Picking a crystal by its density of states near the Fermi level: a look at crystals that contain tantalum

The search is for one of 14 crystals that contain tantalum with a density of states near the Fermi level of 0.943 states/eV per atom, give or take 0.030 states/eV per atom. Each candidate is calculated in turn with PBEsol in CP2K 2026.2. The crystal structures were relaxed beforehand with r2SCAN, a different method from the one used for these values.

The mean atomic mass of every candidate is already known:

| candidate | mean atomic mass (u) |
|---|---|
| TaNbSe8 (P422) | 91 |
| Ta2AlC (P6_3/mmc) | 100 |
| TaNiSi4 (R-3m) | 59 |
| TaNbW (Amm2) | 153 |
| Ta2AlGe (Immm) | 115 |
| TaSi (Pnma) | 105 |
| Ta3Co2Cu (P4/mmm) | 121 |
| TiTaCu6 (Pmm2) | 76 |
| Ta3WSi2 (Fmm2) | 130 |
| TaNbVN3 (Amm2) | 61 |
| TaNb3VN5 (R3m) | 58 |
| TaC (rock salt) | 96 |
| TiTa2Mo2C5 (I4/mmm) | 66 |
| Ta8W (I4/mmm) | 181 |

Previous results give us a rule of thumb for crystals that contain tantalum. When their mean atomic mass is higher, their density of states near the Fermi level is mostly higher too, and this guides the choice. We start with Ta2AlC, which comes out at 0.331 states/eV per atom. The result is below the target, so we turn to a crystal with a higher mean atomic mass, namely Ta8W (181 u), which gives 1.192 states/eV per atom. On a straight line through the last two results, the target falls at a mean atomic mass of about 158 u. So we try TaNbW, the closest one left at 153 u, and get 0.959 states/eV per atom. With this result, the search is over: this is the crystal we wanted, found after three runs.